The aim is to find, among 10 crystals of space group P4/mmm, one with a bulk modulus of 167.50 GPa ± 5.00 GPa. Candidates are calculated one by one with MACE-MPA-0 in MACE.

The table below lists the volume per atom of each candidate from earlier calculations.

```
candidate   volume per atom (Å³)
Cs2AuSbI6                 45.368
Y3Zn2Pd                   22.516
LuTiN2                    11.453
TiAg3                     17.741
Mn2NiAg                   14.575
In2AsP                    22.218
Ti5Ni3                    14.483
NaNb2FeO6                 12.928
KHf2BiO6                  14.070
Ba3TiSn2O9                14.111
```

Among crystals of space group P4/mmm, earlier results link a larger volume per atom to a lower bulk modulus in most cases. We use this to choose.

The first candidate is In2AsP. Its bulk modulus comes out at 71.44 GPa. Too low. Next is NaNb2FeO6, whose volume per atom is smaller at 12.928 Å³. The result is 182.15 GPa. Drawing a straight line through the last two results gives a volume per atom near 14.157 Å³. Next is Ba3TiSn2O9, with 14.111 Å³. It gives 140.88 GPa. To bring the value up, a crystal with a smaller volume per atom is chosen. This is KHf2BiO6 (14.070 Å³), which gives 166.94 GPa. That is within the tolerance, so this crystal is the one sought. The search took four runs.